Matching a set minimum direct gap within films that contain niobium

Among 12 films that contain niobium, the search looks for a minimum direct gap of 0.488 eV, within 0.100 eV. Each candidate receives its own calculation with r2SCAN in the unnamed code.

Earlier calculations provide the mean nearest-neighbour distance of every candidate. The table shows these values.

| candidate | crystal structure | film | mean nearest-neighbour distance (Å) |
|---|---|---|---|
| LiNbO3(11-20) | R3c | 7.8 Å | 1.87 |
| Nb2AsP(010) | Imm2 | 3.4 Å | 2.44 |
| NbRuSb(110) | half-Heusler | 8.7 Å | 2.54 |
| Li2Nb2SO5(10-11) | – | 9 Å, S at the surface | 1.94 |
| Li2Nb2SeO5(10-11) | – | 9 Å, Se at the surface | 1.96 |
| Ba2YNbO6(110) | Fm-3m | 8.9 Å | 2.15 |
| TaNbO5(010) | P2_1/m | 9.6 Å | 1.87 |
| MgNb2S4(100) | Pnnm | 5.7 Å | 2.43 |
| NbBiO4(110) | Cmc2_1 | 11.3 Å | 1.98 |
| LiNbO2(11-20) | P6_3/mmc | 5.7 Å | 1.97 |
| HfNbO4(010) | Pmmn | 7.2 Å | 2.00 |
| MgTaNbO6(100) | P-42_1m | 9.5 Å | 1.91 |

Among films that contain niobium, a larger mean nearest-neighbour distance mostly goes with a smaller minimum direct gap, according to earlier results. The search uses this to choose candidates. The search starts with LiNbO3(11-20), whose minimum direct gap comes out at 3.367 eV. The result exceeds the target. The search moves to a larger mean nearest-neighbour distance and takes Nb2AsP(010) (2.44 Å), which gives 0.204 eV. A linear estimate from the last two results places the target near a mean nearest-neighbour distance of 2.39 Å. The closest candidate left is MgNb2S4(100), at 2.43 Å, which yields 0.523 eV. With this match, the search concludes after three runs.